For LaCoO3 (cubic perovskite), we looked for the pressure at which the volume per atom was 11.079 Å³, give or take 0.030 Å³. We ran r2SCAN in VASP at one setting after another. We restricted ourselves to 0, 2.5, 5, 7.5 and 10 GPa, because no calculations could be carried out at any other setting.

As a starting point we chose 10 GPa. The result was 10.453 Å³. We were too low at this stage. Since pressure lowers the volume per atom, we moved to 5 GPa, on the side that should correct this. That run gave 10.829 Å³. Using a linear estimate from the last two runs, we expected the target at about 1.7 GPa. The run at 2.5 GPa, the nearest available setting, gave 10.953 Å³. A straight line through the last two runs reached the target at about 0.0 GPa. The nearest setting available was 0 GPa, which gave 11.086 Å³. That was close enough, and the search ended here.